### Effective electron mass across single layers: search for a target value

Using VASP with rVV10, candidates from 12 single layers are calculated one by one until one has an effective electron mass of 0.51 mₑ within 0.03 mₑ.

Each candidate's minimum direct gap, known from earlier calculations, is shown in the table.

```json
[
  {"candidate": "Sn4SeS7", "minimum direct gap (eV)": 1.25},
  {"candidate": "WMoO6", "minimum direct gap (eV)": 2.19},
  {"candidate": "SnBiSbTe4", "minimum direct gap (eV)": 0.83},
  {"candidate": "PbSeO3", "minimum direct gap (eV)": 3.65},
  {"candidate": "WTe2", "minimum direct gap (eV)": 1.02},
  {"candidate": "InS", "minimum direct gap (eV)": 1.59},
  {"candidate": "HfIn2Se3", "minimum direct gap (eV)": 0.63},
  {"candidate": "HfS2", "minimum direct gap (eV)": 2.08},
  {"candidate": "SnS2", "minimum direct gap (eV)": 1.66},
  {"candidate": "V2MoO8", "minimum direct gap (eV)": 1.68},
  {"candidate": "Bi2Te3", "minimum direct gap (eV)": 0.99},
  {"candidate": "SiS2", "minimum direct gap (eV)": 1.90}
]
```

Guiding the choice is a trend from earlier results for single layers: those with a larger minimum direct gap mostly have a larger effective electron mass. For Bi2Te3, the first candidate, the effective electron mass is 0.08 mₑ. With the value too low, WMoO6 is tried next for its larger minimum direct gap of 2.19 eV. Result: 0.53 mₑ. That matches the target of 0.51 mₑ, so this is the crystal the search was looking for. Total: two runs.